This section searches 12 crystals that contain hafnium for a refractive index of 2.11, with a tolerance of 0.02. The calculations use PBE in VASP 6.6.1 and proceed candidate by candidate. The table below lists the band gap of each candidate, as known from earlier calculations.

| candidate | structure | band gap (eV) |
|---|---|---|
| Hf2SiSnO8 | P2 | 3.583 |
| Hf2GeO6 | C222 | 4.349 |
| MgHfO3 | R-3 | 5.078 |
| HfTiO4 | P4/nbm | 2.915 |
| Ca2ZrHfO6 | P4/mmm | 3.433 |
| HfGeO4 | Pc | 3.397 |
| Hf3TiO8 | P-43m | 3.364 |
| HfSiO4 | P-42_1m | 3.151 |
| CeHfO4 | P4/mmm | 1.829 |
| HfGeO4 | P-42_1m | 2.287 |
| Hf2TiSnO8 | P-42m | 3.168 |
| HfTiPb2O6 | R3m | 2.612 |

Among crystals that contain hafnium, a larger band gap has in earlier results mostly gone together with a lower refractive index. The search draws on this tendency. Starting with Hf2GeO6, we obtain 1.62. The value lies below the target. A smaller band gap is called for, and HfTiO4, at 2.915 eV, gives 2.45. By a linear estimate from the last two results, the target corresponds to a band gap near 3.502 eV. The closest remaining candidate is Ca2ZrHfO6 (3.433 eV), which yields 2.13. The result falls within the tolerance around the target. This crystal is therefore the one looked for, found after three runs.